The task is to find the biaxial strain in the (001) plane at which the density of YN (rock salt) reaches 5.914 g/cm³, within 0.010 g/cm³, using SCAN calculations in VASP. Runs are possible at -1.6, -0.8, 0, +0.8 and +1.6 % only, so the answer has to be one of these settings.

The first run, at 0 %, gives 5.840 g/cm³. So far the result is too low, and because stretching a crystal usually lowers its density, the search moves to -1.6 %. There the calculation gives 5.981 g/cm³. A straight line through the last two runs reaches the target at about -0.84 %. The nearest available setting is -0.8 %, which gives 5.910 g/cm³. With this value inside the tolerance, the search stops after three runs.

For reference, each run described above appears in the following table, in order of execution.

\begin{tabular}{lr}
\hline
strain (\%) & density (g/cm³) \\
\hline
0 & 5.840 \\
-1.6 & 5.981 \\
-0.8 & 5.910 \\
\hline
\end{tabular}